**Picking a crystal with a given minimum direct gap from crystals that contain germanium**

This search goes through 10 crystals that contain germanium to find one with a minimum direct gap of 1.75 eV, within 0.10 eV. The minimum direct gap is calculated for one candidate at a time, using PBEsol in GPAW.

Here is the formation energy of each candidate, taken from earlier calculations.

| candidate | formation energy (eV/atom) |
|---|---|
| Si7Ge (P-43m) | 0.01 |
| ZrGe3O8 (Pm) | -2.03 |
| Si6Ge7Sn (C2) | 0.04 |
| Hf2SiGeO8 (P3m1) | -2.55 |
| Ge2TeSe (P3m1) | -0.17 |
| HfSiGe2O8 (Immm) | -2.34 |
| Sr2TiGeO6 (Fm-3m) | -2.81 |
| Y2TiGeO6 (R32) | -2.69 |
| SiGe2SnO8 (Cmm2) | -1.94 |
| Y2MoGeS8 (I-4m2) | -1.03 |

To choose among the candidates, we lean on earlier results for crystals that contain germanium. In those, a higher formation energy mostly came with a smaller minimum direct gap.

Starting with Si7Ge, we get 0.28 eV. Since that falls short, we go for a lower formation energy. Y2MoGeS8, with a formation energy of -1.03 eV/atom, gives 0.76 eV. To bring the value up, we choose a crystal with a lower formation energy, namely SiGe2SnO8 (-1.94 eV/atom). The result is 1.72 eV. So this crystal matches within the tolerance, and the search stops here.